Using Quantum ESPRESSO with PBEsol, we go through 15 crystals of space group P2_1, one at a time, to find a density of 3.1 g/cm³ within 0.2 g/cm³. For every candidate, the mean atomic mass is already known and listed here.

```
candidate   mean atomic mass (u)
AlPO4                      20.33
YTaO4                      55.64
Fe2SiGe                    53.10
YAlInN3                    45.45
SiP2C                      25.51
HfVO4                      48.90
CoPdSi2                    55.38
FePdAs2Se2                 78.34
Ba2SiGeO6                  47.14
SiO2                       20.03
WTeO6                      50.93
Ni2SiGe                    54.53
Al2CoNi                    42.90
VCoSi2                     41.51
ZrSiO4                     30.55
```

We let earlier results for crystals of space group P2_1 guide the choice. In those, the ones with a higher mean atomic mass mostly have a higher density.

1. The first candidate is AlPO4, with a density of 2.1 g/cm³.
2. That is too low, so the next candidate should have a higher mean atomic mass: SiP2C, with 25.51 u. It gives 3.0 g/cm³.

That matches the target of 3.1 g/cm³, so this is the crystal we were looking for, found after two runs.